A search was undertaken among 10 point defects in crystals that contain gallium for a change in volume per atom of 1.226 %, within 0.080 %. Candidates are treated individually, with PBEsol in GPAW.

The distance to the site's neighbours of each candidate is known from earlier calculations and is listed below.

\begin{tabular}{lrrr}
\hline
candidate & crystal structure & defect & mean distance to neighbours (Å) \\
\hline
AlGa2As3 & Imm2 & Ge-doped, cell of 30 atoms & 2.509 \\
AlGa & Pm & Cd-doped, cell of 32 atoms & 2.945 \\
Al3GaIn3As7 & R3m & Ge-doped, cell of 42 atoms & 2.468 \\
MnGaCo2 & Heusler & Cr-doped, cell of 32 atoms & 2.433 \\
AlGaBiAs & R3m & Zn-doped, cell of 28 atoms & 2.577 \\
Ga3Ir & P4\_2/mnm & 12.5\% Mn & 2.418 \\
GaSb & zinc blende & Sn-doped, cell of 32 atoms & 2.603 \\
GaInCu2Se4 & I-4 & Cd-doped, cell of 32 atoms & 2.625 \\
ZnAlGaS4 & I-4 & B-doped, cell of 35 atoms & 1.959 \\
Al5GaAs6 & Pmm2 & Si-doped, cell of 24 atoms & 2.428 \\
\hline
\end{tabular}

The choice among the candidates draws on earlier results for point defects in crystals that contain gallium, in which those with a larger distance to the site's neighbours mostly also have a larger change in volume per atom.

The first candidate is Si-doped Al5GaAs6, whose change in volume per atom comes out as 0.057 %.

Since the value falls short of the target, the next candidate was chosen with a larger distance to the site's neighbours. This is Sn-doped GaSb, at 2.603 Å, and the result was -0.108 %.

The outcome for Sn-doped GaSb departs from the rule of thumb, as it moved away from the target. This shows that distance to the site's neighbours alone does not decide the matter. The search goes on. Since the value falls short of the target, the next candidate was chosen with a larger distance to the site's neighbours. This is Cd-doped AlGa, at 2.945 Å, and the result was 1.172 %.

The result matches the target of 1.226 %, so this is the crystal that was looked for.